Finding the biaxial strain in the (001) plane that gives CdTe (zinc blende) a target mean nearest-neighbour distance

The question is which biaxial strain in the (001) plane brings the mean nearest-neighbour distance of CdTe (zinc blende) to 2.821 Å within 0.001 Å. I calculate this with PBEsol in Quantum ESPRESSO 7.5. I can give results for -0.5, 0, +0.5 and +1 % only, since these are the settings at which runs are possible.

The run at 0 % comes first and gives 2.815 Å. Because stretching a crystal usually moves its atoms apart and the current value is too low, the next setting to try is +0.5 %. It gives 2.818 Å. A linear estimate gives about +1.00 %. The nearest setting to that is +1 %, where the result is 2.821 Å. This result is within the tolerance, which ends the search after three runs.

All runs mentioned so far are summarized below, in the order they were done.

| strain (%) | mean nearest-neighbour distance (Å) |
|---|---|
| 0 | 2.815 |
| 0.5 | 2.818 |
| 1 | 2.821 |